At which biaxial strain in the (001) plane does TaW2Mo (P2/m) have a Fermi velocity of 7.330 ×10⁵ m/s, to within 0.030 ×10⁵ m/s? Calculations with PBEsol in VASP are used to answer this. For now, the runs are limited to the settings 0, +0.75, +1.5 and +2.25 %.

At +0.75 %, the first result is 7.511 ×10⁵ m/s. That is too high, and one run does not show which way to go, so a second run follows at 0 %. It gives 7.616 ×10⁵ m/s. Next, +2.25 % is chosen as the setting nearest to +2.04 %, where a straight line through the last two runs meets the target. It gives 7.263 ×10⁵ m/s. A straight line through the last two runs reaches the target at about +1.82 %. The nearest available setting is +1.5 %, which gives 7.389 ×10⁵ m/s. The search ends without a setting that meets the tolerance. Results for the neighbouring settings +1.5 % and +2.25 % bracket 7.330 ×10⁵ m/s, yet both miss it. Closest is +1.5 %, with 7.389 ×10⁵ m/s, and linear interpolation places the target near +1.85 %.